### Crystals that contain gallium: finding a crystal by its maximum zone-centre phonon frequency without LO shift

The question: which of 9 crystals that contain gallium has a maximum zone-centre phonon frequency without LO shift of 270 cm⁻¹, within 20 cm⁻¹? The maximum zone-centre phonon frequency without LO shift is calculated with SevenNet-l3i5+D3(BJ) in SevenNet, for one candidate at a time. From earlier calculations we have the volume per atom of all candidates. The table lists them.

| candidate | structure | volume per atom (Å³) |
|---|---|---|
| GaAuTeSe | I2_12_12_1 | 27.50 |
| Sc4GaN5 | R-3m | 10.88 |
| Sc5GaN6 | P2/m | 10.99 |
| GaAs | wurtzite | 22.89 |
| AlGaB2N4 | Amm2 | 8.24 |
| ScGaIn2O6 | R3 | 11.89 |
| MgScGaO4 | R3m | 11.36 |
| AlGaIn6N8 | Pm | 14.54 |
| Ga6SeS5 | Cm | 22.05 |

Earlier work on crystals that contain gallium helps here. In those crystals, the maximum zone-centre phonon frequency without LO shift mostly falls as the volume per atom rises. So we pick candidates accordingly.

The first candidate is GaAuTeSe. Its maximum zone-centre phonon frequency without LO shift comes out at 193 cm⁻¹.

That is too low. So we pick a crystal with a smaller volume per atom: GaAs, whose volume per atom is 22.89 Å³. It gives 229 cm⁻¹.

The result is below the target. We move to Ga6SeS5, with a smaller volume per atom of 22.05 Å³. Its result is 325 cm⁻¹.

The search ends here without a match. The results so far and the rule behind the search suggest that the wanted crystal should have a volume per atom between 22.05 Å³ and 22.89 Å³. None of the untried candidates falls in that range. The closest result was that of GaAs, at 229 cm⁻¹.